Finding a target maximum zone-centre phonon frequency without LO shift among crystals that contain copper

Among 10 crystals that contain copper, one with a maximum zone-centre phonon frequency without LO shift of 175.94 cm⁻¹, within 2.00 cm⁻¹, was sought. Each candidate was calculated in turn with EAM in LAMMPS. Before the search, the mean nearest-neighbour distance of each candidate was already known from earlier calculations:

| candidate | mean nearest-neighbour distance (Å) |
|---|---|
| CoCu2Ag (P3m1) | 2.57 |
| CuAu2 (I4/mmm) | 2.72 |
| NiCu2Ag (P-3m1) | 2.56 |
| CoNiCu (I4mm) | 2.49 |
| TiCuW (P4/nmm) | 2.67 |
| ZrCu6W (Pmm2) | 2.54 |
| AlCo2Cu (P3m1) | 2.52 |
| Co2NiCu (I4/mmm) | 2.51 |
| CoCu (P-3m1) | 2.51 |
| Ti3Ta2Cu5 (P3m1) | 2.69 |

Earlier results for crystals that contain copper showed that those with a larger mean nearest-neighbour distance mostly had a lower maximum zone-centre phonon frequency without LO shift. This guided the choice of candidates. The search began with TiCuW, whose maximum zone-centre phonon frequency without LO shift came out as 260.43 cm⁻¹. To bring the value down, a larger mean nearest-neighbour distance was needed. CuAu2, with a mean nearest-neighbour distance of 2.72 Å, came next and gave 176.82 cm⁻¹. The value was within the tolerance, so this crystal was taken as the result of the search.